Goal: find among 12 films with (100) faces that contain oxygen one with an electron affinity of 4.466 eV within 0.100 eV. Candidates are calculated one after another using PBEsol in Quantum ESPRESSO 7.5. The band gap of each candidate is known from earlier calculations. The table below lists them.

```json
[
  {"candidate": "LaYV2O8(100)", "crystal structure": "I-4m2", "film": "10.9 Å", "band gap (eV)": 2.801},
  {"candidate": "CaLi2GeO4(100)", "crystal structure": "I-42m", "film": "12.8 Å", "band gap (eV)": 3.575},
  {"candidate": "BaTa2O6(100)", "crystal structure": "Pbam", "film": "9.1 Å", "band gap (eV)": 2.799},
  {"candidate": "Sc2O3(100)", "crystal structure": "C2/m", "film": "5.6 Å", "band gap (eV)": 3.805},
  {"candidate": "Sr2ScVO6(100)", "crystal structure": "I4/m", "film": "8.3 Å", "band gap (eV)": 1.646},
  {"candidate": "ScAl3O6(100)", "crystal structure": "–", "film": "12 Å, Sc at the surface", "band gap (eV)": 4.511},
  {"candidate": "LaInO3(100)", "crystal structure": "Pnma", "film": "5.9 Å", "band gap (eV)": 2.277},
  {"candidate": "K2HgO2(100)", "crystal structure": "I4/mmm", "film": "3.9 Å", "band gap (eV)": 1.873},
  {"candidate": "MgZn2O3(100)", "crystal structure": "C2", "film": "4.8 Å", "band gap (eV)": 1.906},
  {"candidate": "ZnCdO2(100)", "crystal structure": "Pmn2_1", "film": "10.2 Å", "band gap (eV)": 0.679},
  {"candidate": "La3Ga3Se2O7(100)", "crystal structure": "–", "film": "8 Å, Se at the surface", "band gap (eV)": 1.129},
  {"candidate": "Ga2O3(100)", "crystal structure": "–", "film": "12 Å, Ga at the surface", "band gap (eV)": 2.222}
]
```

For films with (100) faces that contain oxygen, earlier results link band gap and electron affinity. A larger band gap mostly means a smaller electron affinity. The next candidate is chosen on that basis. Candidate 1 is LaInO3(100). The calculated electron affinity is 3.163 eV. Too low. So the next pick has a smaller band gap. La3Ga3Se2O7(100), with 1.129 eV, gives 4.751 eV. By a straight line through the last two points, the target lies at a band gap of about 1.335 eV. The next pick is Sr2ScVO6(100) (1.646 eV), which gives 4.445 eV. This is the crystal that was looked for. The search ends here.